From a set of 11 crystals of two elements, a crystal with a Drude plasma energy of 4.0 eV, within 0.2 eV, is to be found. For this, PBEsol calculations in VASP are carried out on one candidate after another. Structural relaxation had been performed separately, with PBE, before the values reported here were computed.

The Fermi velocity of each candidate is known from earlier calculations and is listed below.

\begin{tabular}{lrr}
\hline
candidate & structure & mean Fermi velocity (×10⁵ m/s) \\
\hline
NbIr & P4/mmm & 6.1 \\
NbMo & CsCl type & 8.3 \\
YCu & CsCl type & 5.8 \\
TiH2 & I4/mmm & 2.2 \\
ZnCu & CsCl type & 12.8 \\
CuPd & CsCl type & 3.6 \\
Pt2Si & I4/mmm & 10.4 \\
ScCu & CsCl type & 4.8 \\
NbRh & P4/mmm & 5.9 \\
ZrH2 & I4/mmm & 4.2 \\
HfH2 & I4/mmm & 4.7 \\
\hline
\end{tabular}

The choice of the next candidate is guided by earlier results for crystals of two elements, in which a higher Fermi velocity is mostly accompanied by a higher Drude plasma energy.

The search starts with ZnCu, for which the calculation gives 9.6 eV. As the value is too high, a candidate with a lower Fermi velocity is selected, namely HfH2, with 4.7 ×10⁵ m/s. Its result is 3.9 eV. The result matches the target of 4.0 eV within the tolerance, so this crystal is the one sought, found after two runs.